For CdSe (wurtzite), we want the thickness of a film with (10-10) faces at which its electron affinity equals 4.23 eV within 0.04 eV. Runs with PBE in VASP settle this. All structures used here had first been relaxed with PBEsol. Calculations were possible only at 3.7, 7.5, 11.2 and 14.9 Å.

We start at 14.9 Å, which gives 4.55 eV. Because the starting setting was already at the edge of the range, a result that is too high leaves the search with only one direction to move in. Trying 11.2 Å next gives 4.43 eV. That moved in the right direction, though not far enough. The next run is further on, at 7.5 Å, with 4.26 eV. That is close enough to the target of 4.23 eV, and the search stops after three runs.